The aim is to find, among 14 crystals of four elements, a crystal whose formation energy is -0.529 eV/atom to within 0.100 eV/atom. Candidates are calculated one after another using LAK in VASP. The candidates and their mean atomic mass, which is already known, are given below.

```
candidate           mean atomic mass (u)
InAuPd3Sn (P3m1)                  124.96
AlGa2BN4 (Pm)                      29.16
Cs2AgSbBr6 (Fm-3m)                 97.49
Ag6SbAsO8 (P23)                    60.74
HfSi2GeO8 (I-4m2)                  36.27
HfTiPb2O6 (Imm2)                   73.68
W2MoSi5Ge (Cm)                     75.19
VWCO (R3m)                         65.70
BaZnNF (P4/nmm)                    58.93
CdHgSeS (Pmm2)                    106.01
Li2Al3AgTe6 (P31m)                 80.69
ScAl2InO6 (P-3m1)                  30.97
KLaTeS (R3m)                       84.42
TiPbSO2 (P4/mmm)                   63.83
```

In earlier results for crystals of four elements, the mean atomic mass and the formation energy mostly rise together, so that a higher mean atomic mass tends to accompany a higher formation energy. This informs the choice of candidate.

The first result, for InAuPd3Sn, is -0.379 eV/atom.

The result is too high, so a crystal with a lower mean atomic mass is taken next: CdHgSeS, with a mean atomic mass of 106.01 u. It gives -0.470 eV/atom.

This crystal therefore meets the requirement, and the search concludes after two runs.